### Finding the biaxial strain in its plane that gives Sb2TeSe2 (single layer) the wanted film height

We look for the biaxial strain in its plane that gives Sb2TeSe2 (single layer) a film height of 6.66 Å, within 0.01 Å, using MACE-MPA-0 calculations in MACE 0.3.16. The settings that can be run are 0, +0.75, +1.5 and +2.25 %, and nothing in between.

We start at +0.75 % and obtain 6.80 Å.

The value is too high. One run alone does not tell the direction, so we try +2.25 % next and get 6.66 Å.

The target of 6.66 Å is now met within the tolerance, and the search is complete.